The aim of this search is to find the pressure at which the lattice parameter a of HfO2 (P4_2/nmc) reaches 3.5766 Å, within 0.0020 Å. Each run is a PBE calculation in CP2K. Runs are available only at the following settings: 0, 2.5, 5, 7.5 and 10 GPa.

Starting at 10 GPa, the calculation returns 3.5320 Å.
The current result is too low. Since pressure usually shortens the lattice parameters, the next setting is chosen on the side that corrects this, which is 5 GPa. It gives 3.5536 Å.
The last two results define a straight line that reaches the target at about -0.3 GPa. Since the closest setting available is 0 GPa, the next run uses it and gives 3.5770 Å.
This value matches 3.5766 Å within the tolerance, which ends the search.